The question addressed here is what biaxial strain in the (111) plane gives BN (zinc blende) a volume per atom of 6.2 Å³, allowing a deviation of 0.1 Å³. It is answered by calculations with PBEsol in Quantum ESPRESSO 7.5. The available settings are limited to -1.5, 0, +1.5 and +3 %.

The search begins at +1.5 %, where the result is 6.0 Å³. So far the value is too low. It is known that stretching a crystal usually gives it more volume. The search therefore continues with +3 %, and the result is 6.2 Å³. This value meets the target within the tolerance, and the search is therefore complete.